Among 8 crystals that contain aluminium, a crystal with a band gap of 7.754 eV within 0.070 eV is sought. The candidates are calculated one after another with rev-vdW-DF2 in VASP 6.6.1. The calculations were carried out on structures that had already been relaxed with PBEsol.

The following table gives the mean atomic mass of every candidate, which is known in advance.

| candidate | structure | mean atomic mass (u) |
|---|---|---|
| AlF3 | R-3c | 21 |
| Sc4AlGa2InN8 | P2/m | 36 |
| Ta2Al9W | Fmmm | 66 |
| YAlN2 | P3m1 | 36 |
| NbAl6W | C2/m | 55 |
| Al4Ni3 | C2/m | 41 |
| Nb4AlTe8 | F-43m | 109 |
| LiAlS2 | P3m1 | 25 |

For crystals that contain aluminium, it is known from earlier results that the band gap is mostly smaller where the mean atomic mass is higher. This relation served as a guide in the search.

The search is begun with Ta2Al9W, giving 0.000 eV.

The result lies below the target. Accordingly, AlF3, whose mean atomic mass of 21 u is lower, is calculated next and gives 7.774 eV.

This crystal meets the target within the tolerance and is thus the one being looked for.